Which biaxial strain in the (010) plane gives Mo2SeS3 (Pmn2_1) a band gap of 0.81 eV, to within 0.02 eV? Runs with optB88-vdW in CP2K 2026.2 settle the question. The crystal structures were relaxed with PBE+D3(BJ) before these calculations. You can run the calculation only at -3, -1.5, 0, +1.5 and +3 %.

You start at +3 % and obtain 0.26 eV. Since the first run sits at an end of the available range and falls short of the target, the search continues on the one side that is left. The next run uses +1.5 % and gives 0.52 eV. Drawing a straight line through the last two results puts the target near -0.2 %. The run at 0 %, the nearest setting, gives 0.77 eV. Still short of the target, you push on to -3 %. The result is 0.88 eV. A straight line through the last two runs reaches the target at about -1.1 %. The nearest available setting is -1.5 %, which gives 0.82 eV. The value is within the tolerance, and the search ends after five runs.